The task is to find, among 11 crystals of space group P2/m, a crystal whose shear modulus is 106.8 GPa within 4.0 GPa. I run PET-OMat-S in UPET for one candidate after another.

Here is the volume per atom of each candidate, as known from previous calculations.

```
candidate  volume per atom (Å³)
Al3CuAg                    16.5
TiAl4Mo                    15.5
Ir2RuWO8                   11.2
ReWMoO9                    15.3
CoCu2Ag                    13.2
Cu3PtSn4                   19.8
ZrHf5N6                    11.7
Zr6CN5                     12.3
W3MoSi8                    13.7
CoOsSb4                    21.3
Zr2TiCrN4                  10.7
```

I choose the candidates using a trend from earlier results: among crystals of space group P2/m, the shear modulus is mostly lower where the volume per atom is larger.

1. I begin the search with TiAl4Mo and obtain 64.2 GPa.
2. Too low. The next candidate should have a smaller volume per atom, so I pick Zr6CN5 (12.3 Å³), which gives 138.0 GPa.
3. The last two results, joined by a straight line, point to a volume per atom of about 13.7 Å³. I pick W3MoSi8, the nearest remaining candidate with 13.7 Å³, which gives 158.6 GPa.
4. This does not follow the rule of thumb: the result for W3MoSi8 is further from the target. So volume per atom is not everything, and the search goes on. Since the value is too high, I move to ReWMoO9, whose volume per atom is larger at 15.3 Å³. The result is 105.7 GPa.

With this result I have found the crystal I was looking for.